For InP (zinc blende), the question is which biaxial strain in the (001) plane brings the mean nearest-neighbour distance to 2.530 Å within 0.001 Å. Calculations with Vashishta in LAMMPS were used to find out. For this part of the report, the only settings that could be modelled were -4.5, -3, -1.5 and 0 %.

A first run was made at 0 %, and the result is 2.541 Å. It is known that stretching a crystal usually moves its atoms apart. As the result up to this point was too high, this pointed towards -3 %, which gave 2.525 Å. A linear estimate from the last two runs puts the target at roughly -2.1 %, so the next run was at -1.5 %, the closest setting available. It gives 2.530 Å. This is within the tolerance, so the search ended here.

The table below lists all of the runs described above, in the order in which they were carried out.

```
strain (%)	mean nearest-neighbour distance (Å)
0	2.541
-3	2.525
-1.5	2.530
```